Pressure required for a target density in ZnH6C2 (P2_1/c)

Task: find the pressure at which the density of ZnH6C2 (P2_1/c) reaches 2.044 g/cm³, within 0.020 g/cm³. Calculations with rVV10 in the unnamed plane-wave code answer this. Permitted settings for the runs are 0, 1, 2, 3 and 4 GPa. Intermediate values are not available.

Run 1 is at 0 GPa: 1.820 g/cm³. Pressure raises the density. As the value is too low, 2 GPa is the next setting to try. It gives 2.088 g/cm³. The runs at 0 GPa and 2 GPa bracket the target. At 1 GPa, between them, the result is 1.982 g/cm³. Look at 1 GPa and 2 GPa. No other setting lies between them. The target of 2.044 g/cm³ falls between their results. But both results miss the tolerance. So the search ends with 2 GPa as the closest, at 2.088 g/cm³. Drawing a straight line between the two results gives about 1.6 GPa.